The aim is to find the share of Te replaced by Se at which the Poisson's ratio of CdTe (zinc blende) reaches 0.3539, within 0.0008. Calculations with PBE in VASP are used to answer this. Calculations are available only at 0, 25, 50, 75 and 100 %, so the question can be answered only for these settings.

For the first run, at 25 %, the value obtained is 0.3458. This is below the target, and a single run does not show in which direction to move, so a second run is made at 0 %. It gives 0.3415.

A linear estimate based on the last two results gives about 72 %. At 75 %, the nearest available setting, the value is 0.3543. Since the target of 0.3539 is met within the tolerance, the search stops here.